Finding the pressure that gives Sc2Ge2Te5 (P-3m1) a chosen band gap

My aim was to find the pressure for which the band gap of Sc2Ge2Te5 (P-3m1) comes to 0.20 eV with an accuracy of 0.02 eV. I did this with rev-vdW-DF2 in VASP. Only 0, 2, 4 and 6 GPa could be used as settings in my runs.

At 0 GPa, where I began, the value came out as 0.65 eV.

The starting setting was already at the limit of the range, and the value was too high, so only one direction was left to search. The run with 4 GPa gave 0.33 eV.

Using the last two runs for a linear estimate, I expected the target at roughly 5.6 GPa. At 6 GPa, the closest setting I had, the result was 0.20 eV.

Because this result is within the tolerance of the target, I did not need any further runs.